**Locating the biaxial strain in the (0001) plane at which GdCu5 (P6/mmm) attains a prescribed density**

For GdCu5 (P6/mmm), the aim is to find the biaxial strain in the (0001) plane at which the density comes to 8.901 g/cm³ within 0.010 g/cm³. Calculations with PBEsol, carried out in VASP, settle the matter. Only the settings -1, 0, +1 and +2 % are open to calculation, which means that the value in question has to be located within this fixed set.

At 0 %, the starting point, the result is 9.101 g/cm³. It is known that stretching a crystal usually lowers its density. With the current value too high, this fixes the side on which the search must continue, and the run with +1 % returned 9.004 g/cm³. A straight line through the last two runs reaches the target at about +2.1 %. The nearest available setting is +2 %, which gives 8.905 g/cm³. With this value inside the tolerance, the search comes to an end.